Out of 10 crystals of space group Cm, we want the one with a volume per atom of 11.00 Å³, give or take 0.60 Å³. Each candidate gets its own PBEsol run in the unnamed plane-wave code. The table lists the mean atomic mass for each candidate. We have those numbers already.

```
candidate     mean atomic mass (u)
AlGa2In3P6                      58
Ga3BAs3N                        57
Hf5Cr2WN8                       81
Co3NiRuSi10                     41
GaIn3As4                        89
Cd8Te6SeS                      111
MgCdS2                          50
CdCoTeSe                        94
CaMg2ZnCd2S6                    48
AlGa7N8                         39
```

Earlier results on crystals of space group Cm tell us something. Mean atomic masses and volumes per atom mostly rise together there. A higher mean atomic mass points to a larger volume per atom. That guides the search. For GaIn3As4, the volume per atom is 26.75 Å³. That's our starting point. Above target. Next is AlGa7N8, whose mean atomic mass is lower, at 39 u. We get 11.26 Å³. Good. This is the crystal we wanted.